**Searching crystals of space group P31c for a given volume per atom**

The candidates are 10 crystals of space group P31c. The goal is a volume per atom of 22.2 Å³, within 0.5 Å³. Each candidate is calculated separately with MACE-MPA-0 in MACE 0.3.16.

The search uses the known mean atomic mass of each candidate, given below.

```
candidate,mean atomic mass (u)
KAlGeO4,28.96
Ge3Sb4,100.70
Ge3As4,73.94
Ge3N4,39.13
KAlSiO4,22.59
KAlSnO4,35.54
Si3N4,20.04
Sn3N4,58.88
Si3Ge3N8,29.59
Ge3P4,48.83
```

For crystals of space group P31c, earlier results show a trend. Where the mean atomic mass is higher, the volume per atom is mostly larger. The choice of candidates follows this trend.

1. The search begins with KAlSnO4, which gives a volume per atom of 18.5 Å³.
2. The result lies below the target. The search moves to a higher mean atomic mass. The next candidate is Ge3P4, with 48.83 u. It yields 22.2 Å³.

This is the crystal the search was looking for. It was found after two runs.